**Selection of a crystal by formation energy from crystals that contain magnesium**

Among 14 crystals that contain magnesium, the search looks for a formation energy of -0.5408 eV/atom, allowing 0.0900 eV/atom. Each candidate is calculated separately with PBEsol in VASP. Known values of the mean nearest-neighbour distance, from previous calculations, for all candidates:

\begin{tabular}{lrr}
\hline
candidate & structure & mean nearest-neighbour distance (Å) \\
\hline
Mg2Sn & P6\_3/mmc & 2.960 \\
MgZn2CdO4 & R3m & 1.988 \\
Y3MgO & Pm-3m & 2.587 \\
MgHg7O8 & Cm & 2.066 \\
MgSb2O6 & P4\_2/mnm & 2.002 \\
MgMnTeSe & Cm & 2.738 \\
Lu2Mg & R32 & 3.310 \\
CaMgMnO4 & I4mm & 1.920 \\
MgHg2Te3 & P3m1 & 2.806 \\
MgZn3Hg2O6 & C2 & 2.022 \\
MgSeO4 & Cmcm & 1.719 \\
Mg3CdSe2S2 & Cm & 2.486 \\
MgAlGaO4 & R3m & 1.928 \\
Mg6Cd2Hg2TeSeS8 & Pm & 2.488 \\
\hline
\end{tabular}

For crystals that contain magnesium, earlier results link a larger mean nearest-neighbour distance to a higher formation energy in most cases. Candidates are chosen with this in mind. The first candidate is MgSeO4. Its formation energy comes out as -1.5059 eV/atom. Since the value is below the target, the search moves to a larger mean nearest-neighbour distance. Mg3CdSe2S2, at 2.486 Å, yields -1.1231 eV/atom. Too low. A crystal with a larger mean nearest-neighbour distance is chosen, MgHg2Te3 (2.806 Å), and gives -0.3626 eV/atom. Linear estimate from the last two results: a mean nearest-neighbour distance of about 2.731 Å. The closest remaining candidate is MgMnTeSe, at 2.738 Å. Result: -0.5429 eV/atom. This matches -0.5408 eV/atom within the tolerance. The search ends here.